### A search through crystals that contain lithium for a wanted transverse speed of sound

In this section I try to find which of 8 crystals that contain lithium has a transverse speed of sound of 4.178 km/s to within 0.100 km/s, calculating the transverse speed of sound of one candidate after another with PBEsol in the unnamed code. The following table summarises the mean nearest-neighbour distance of each candidate as known from earlier calculations.

| candidate | structure | mean nearest-neighbour distance (Å) |
|---|---|---|
| LiLaSi | P6_3/mmc | 2.81 |
| LiAsSe2 | R-3m | 2.70 |
| LiScCo4Se8 | F-43m | 2.39 |
| KLiTa2O6 | Fm-3m | 2.14 |
| Li2NbVO6 | P4/m | 1.97 |
| LiAgCl2 | Pmmn | 2.57 |
| SrLi2CdSb2 | Pmc2_1 | 2.90 |
| LiIn3 | Cu3Au type | 3.17 |

Previous results for crystals that contain lithium reveal a tendency for a larger mean nearest-neighbour distance to accompany a lower transverse speed of sound, and the candidates were chosen with this in mind.

The first calculation was done for LiIn3, and the result is 1.420 km/s.

As this is too low, a crystal with a smaller mean nearest-neighbour distance was needed, so LiScCo4Se8 (mean nearest-neighbour distance of 2.39 Å) came next and gave 2.110 km/s.

This is too low, so the next candidate should have a smaller mean nearest-neighbour distance: Li2NbVO6, with a mean nearest-neighbour distance of 1.97 Å, which gives 5.118 km/s.

A linear estimate from the last two results places the target near a mean nearest-neighbour distance of 2.10 Å. Among the candidates left, KLiTa2O6 is closest at 2.14 Å, and its result is 4.215 km/s.

This meets the target of 4.178 km/s within the tolerance, so the search ends with this crystal after four runs.